Problem: find the pressure for which the maximum zone-centre phonon frequency without LO shift of GaInAsP (P3m1) is 317.1 cm⁻¹, within 1.0 cm⁻¹. Method: calculations with PET-OMAD-S, carried out in UPET 0.3.1. Runs are possible at 0, 1, 2, 3 and 4 GPa and at no other setting.

The first run, at 0 GPa, gives 310.6 cm⁻¹.

Next comes 1 GPa, which gives 316.6 cm⁻¹. It is chosen because the first run, made at the extreme setting, gave a value that was too low, so only settings on the opposite side are left to try.

No more runs are needed, since this result is within the tolerance of the target.